A target density among crystals that contain silicon

This section describes a search over 10 crystals that contain silicon. The target is a density of 6.197 g/cm³, with a tolerance of 0.090 g/cm³, and each density is computed with LDA in CP2K, one candidate at a time.

Each candidate's mean atomic mass is already available and is shown in the table.

```json
[
  {"candidate": "CoNiSi2P2 (R3m)", "mean atomic mass (u)": 39.3},
  {"candidate": "SiGe (I2_12_12_1)", "mean atomic mass (u)": 50.4},
  {"candidate": "Ti6AlSiC4 (P-6m2)", "mean atomic mass (u)": 32.5},
  {"candidate": "SiGe (Pmm2)", "mean atomic mass (u)": 50.4},
  {"candidate": "Zr2CuAgSi4 (P-4m2)", "mean atomic mass (u)": 58.3},
  {"candidate": "Si3C (Pm)", "mean atomic mass (u)": 24.1},
  {"candidate": "Si2Ge3Pb2C (Cmm2)", "mean atomic mass (u)": 87.6},
  {"candidate": "SiC (rock salt)", "mean atomic mass (u)": 20.0},
  {"candidate": "Si5Ge2C3 (Imm2)", "mean atomic mass (u)": 32.2},
  {"candidate": "Ti3NiSi4 (Pm)", "mean atomic mass (u)": 39.3}
]
```

Earlier results for crystals that contain silicon show that those with a higher mean atomic mass mostly also have a higher density. We used this to guide the choice of candidates. For SiGe (Pmm2), the first candidate, the calculated density is 4.058 g/cm³. Since the value is too low, the next choice is Si2Ge3Pb2C, with a higher mean atomic mass of 87.6 u. Its result is 6.811 g/cm³. To bring the value down, we take Zr2CuAgSi4, which has a lower mean atomic mass (58.3 u). This gives 6.231 g/cm³. This is within the tolerance of the target value, so this crystal is the one we wanted and no further candidates need to be checked.